## Work function of WSeS (single layer) as a function of share of W replaced by Nb

We determine, with PBEsol calculations in GPAW 26.7.0, the share of W replaced by Nb that brings the work function of WSeS (single layer) to 5.584 eV within 0.010 eV. Calculations are available only at 25, 50, 75 and 100 %.

The first run, at 50 %, gives 5.667 eV. Being above the target, this result alone does not show which way to move. A run at 100 % gives 5.830 eV. A linear estimate from the last two runs places the target near 25 %. The closest setting that can be run is 25 %, and it gives 5.582 eV. The target is reached at 25 %, where the value is 5.582 eV. In total, three runs were made.